Calculations with PBE+D3(BJ) in VASP were performed for one candidate at a time, to identify which of 12 crystals with the rock-salt structure has a Fermi velocity of 7.0 ×10⁵ m/s within 0.2 ×10⁵ m/s. The table below lists the volume per atom of each candidate as known from earlier calculations.

| candidate | volume per atom (Å³) |
|---|---|
| HgS | 20.788 |
| InAs | 22.805 |
| CuSe | 16.239 |
| AlAs | 17.917 |
| GaTe | 24.628 |
| BiSe | 28.053 |
| GaAs | 18.793 |
| ScSe | 19.724 |
| CuO | 9.297 |
| LuTe | 26.501 |
| ZnSe | 18.543 |
| BiI | 36.543 |

For crystals with the rock-salt structure, earlier results indicate that the Fermi velocity tends to be higher when the volume per atom is larger. This was used to select the next candidate.

The search starts with GaTe, which gives 12.0 ×10⁵ m/s. This is above the target, so a crystal with a smaller volume per atom was chosen next: CuO, whose volume per atom is 9.297 Å³. It gives 4.6 ×10⁵ m/s. Linear estimate: a volume per atom of about 14.269 Å³. Nearest remaining candidate: CuSe, with 16.239 Å³. Result: 8.4 ×10⁵ m/s. The search was stopped after three runs. According to the results so far and the rule used to select candidates, the sought crystal should have a volume per atom in the range 9.297 Å³ to 16.239 Å³. No untried candidate lies in this range, and the closest value obtained was 8.4 ×10⁵ m/s, for CuSe.